Among 14 crystals that contain oxygen, one with a band gap within 0.20 eV of 1.12 eV is sought. Calculations are performed with PBE+D3 in VASP 6.6.1 for a single candidate at a time. All structures were first relaxed using PBE, and the present calculations were performed on these relaxed structures.

The following table gives the known mean atomic mass for every candidate.

| candidate | structure | mean atomic mass (u) |
|---|---|---|
| SiGeO4 | C2 | 27 |
| Cd2SnO4 | Pbam | 58 |
| Bi3SbPClO4 | Cm | 88 |
| ZnSnO3 | R3c | 46 |
| ZnCuSn2O6 | R3 | 46 |
| HgPbO2 | Pmma | 110 |
| SiCO4 | C222_1 | 17 |
| Ga3InO6 | R3 | 42 |
| SrGeO3 | R32 | 42 |
| Zn3CdO4 | Cm | 47 |
| Na4SiO4 | P-1 | 20 |
| SiO2 | C222_1 | 20 |
| MgZn3O4 | Cm | 36 |
| SiGeO4 | P2_1/c | 27 |

The choice of candidates is guided by earlier results for crystals that contain oxygen, in which a higher mean atomic mass mostly accompanies a smaller band gap. The first calculation, for Na4SiO4, gives 3.19 eV. The value is above the target. A higher mean atomic mass is therefore sought, and ZnSnO3 (46 u) is calculated next, giving 1.07 eV. The search among the crystals is therefore complete, with this crystal meeting the target of 1.12 eV.